Which of 14 crystals of space group Imm2 has a density of 5.5 g/cm³, within 0.3 g/cm³? The density is calculated with MACE-MPA-0 in MACE, one candidate at a time. Already known for all candidates is the mean atomic mass:

```
candidate	mean atomic mass (u)
HfTiNbO6	46.14
LaSmPt2Rh2	147.54
PdPtW	161.78
GeBi2Te2S2	115.70
SrZrAl2O6	32.88
Ta2NbCo12Mo	78.62
SrHfAl2O6	41.61
Mg2Zn2SiGeO8	29.15
SrZrGa2Ag2	89.00
SrTiAl2O6	28.54
Al3Ga2As4P	55.11
Ga5P3N2	46.96
VCrP2	41.22
BaHfAl2O6	46.58
```

For crystals of space group Imm2, earlier results link a higher mean atomic mass mostly to a higher density. The search uses this to choose candidates.

First candidate: SrTiAl2O6, giving 4.6 g/cm³. Too low. Next is VCrP2, whose mean atomic mass is higher at 41.22 u, giving 5.4 g/cm³. The result is within the tolerance, and this crystal is the one sought.